9 crystals that contain titanium are candidates. Goal: density of states near the Fermi level 0.574 states/eV per atom within 0.040 states/eV per atom. The density of states near the Fermi level of each is computed in turn with PBEsol in Quantum ESPRESSO 7.5.

Previously calculated mean nearest-neighbour distances of the candidates are as follows.

| candidate | structure | mean nearest-neighbour distance (Å) |
|---|---|---|
| Ti3Ir | Pm-3n | 2.551 |
| Ti2InN | P6_3/mmc | 2.297 |
| Sr2TiVO6 | P4/mmm | 2.076 |
| TiTaCu2 | Heusler | 2.644 |
| Sr2TiRuO6 | P4/mmm | 2.096 |
| TiB | Pnma | 2.069 |
| Hf2Ti2NbC5 | Imm2 | 2.196 |
| Ti3Sb | Pm-3n | 2.652 |
| TiTaW2 | Pmmm | 2.740 |

Earlier results for crystals that contain titanium show that those with a larger mean nearest-neighbour distance mostly have a higher density of states near the Fermi level. This guides the choice of candidates.

The search begins with Sr2TiVO6, which gives 0.253 states/eV per atom.

Below target. Hf2Ti2NbC5, whose mean nearest-neighbour distance is larger at 2.196 Å, gives 0.220 states/eV per atom.

Hf2Ti2NbC5 moves the value away from the target. The rule of thumb fails here, and mean nearest-neighbour distance is not the only factor. The search continues. To bring the value up toward the target, we try a larger mean nearest-neighbour distance. Ti2InN, at 2.297 Å, gives 0.563 states/eV per atom.

This crystal is the one sought. Search complete.